**Target strain normal to the plane of SiGe (zinc blende) and the corresponding biaxial strain in the (001) plane**

For SiGe (zinc blende), the biaxial strain in the (001) plane that brings the strain normal to the plane to 0.6 % within 0.1 % was sought through calculations with PBE in CP2K 2026.2. Results can be obtained at -1.5, -0.75, +0.75 and +1.5 %, and at no other settings.

The search was begun at −1.5 %, where 1.0 % was obtained. Because a crystal that is stretched in a plane usually gets thinner across it, a value that is too high indicates on which side the next setting should lie. Accordingly, −0.75 % was tried, with a result of 0.5 %. This result is within the tolerance, so the search was concluded. Between the runs, exactly 0.6 % is reached by interpolation at about −0.900 %.